The question is at which biaxial strain in the (010) plane the density of SiGe (Cc) reaches 4.01 g/cm³, to within 0.01 g/cm³. We answer it by calculation with PBEsol in GPAW. The calculations are limited to a fixed set of settings, namely -3, -2, -1 and 0 %, and no values in between are available.

We begin at 0 % and obtain 3.90 g/cm³.
The value so far is too low. Since stretching a crystal usually lowers its density, the next setting should lie on the side this indicates, and so we take -2 %, which gives 4.01 g/cm³.
That lies within the tolerance of the target, so the search ends here.